# Strain along [001] under uniaxial stress required for a given volume per atom of MgMnGe (P4/nmm)

For MgMnGe (P4/nmm), the strain along [001] under uniaxial stress was sought at which the volume per atom equals 16.33 Å³ to within 0.01 Å³, using GPAW 26.7.0 with PBE. Of all conceivable settings, runs are possible only at -2.25, -1.5, -0.75 and 0 %.

The search was started at 0 %, where a value of 16.40 Å³ was obtained.

Because stretching a crystal usually gives it more volume, a result that is too high indicates on which side the next setting lies. −0.75 % was therefore run, giving 16.33 Å³.

This is within the tolerance of the target, and the search was ended after two runs.